Which of the crystals that contain chromium has the wanted net spin moment per atom

Problem: which of 13 crystals that contain chromium has a net spin moment per atom of 0.337 μB, to within 0.020 μB? We calculate the net spin moment per atom with PBE+U in VASP, one candidate at a time.

From earlier calculations we have the following values of volume per atom for the candidates.

| candidate | volume per atom (Å³) |
|---|---|
| Sr5V2CrO10 (Cm) | 14.6 |
| BaCr2Mo2O11 (R-3m) | 15.7 |
| Ba3Sr2Cr5O14 (P-3m1) | 14.4 |
| Ba2CrSn2O8 (P4bm) | 18.5 |
| NbCrSbO6 (P321) | 12.4 |
| LiCrP2O7 (P2_1) | 12.0 |
| MgCr2P4O14 (P-1) | 11.8 |
| NaYCr3O8 (P3m1) | 12.0 |
| Sr4Cr3MoO12 (P4/mmm) | 12.2 |
| Zn2CrFeO5 (P6_3/mmc) | 11.6 |
| SrCr2B2O7 (C2) | 15.0 |
| CaCrGeO4 (Pnma) | 13.9 |
| MgCr2F10 (C2) | 13.6 |

In earlier work on crystals that contain chromium, crystals with a larger volume per atom mostly had a smaller net spin moment per atom. We rely on this trend, within crystals that contain chromium, to pick the next candidate. Our first candidate, MgCr2F10, gives 0.000 μB. With the value too low, the next choice is MgCr2P4O14, which has a smaller volume per atom of 11.8 Å³ and gives 0.286 μB. The result is below target, so Zn2CrFeO5, with a smaller volume per atom of 11.6 Å³, is next. It gives 0.889 μB. At this point the search has to stop. We were aiming for 0.337 μB, and the rule we followed, together with what the calculations gave, narrows the volume per atom to between 11.6 Å³ and 11.8 Å³. No untried candidate sits in that interval. Of all three runs, the one for MgCr2P4O14 came nearest, at 0.286 μB.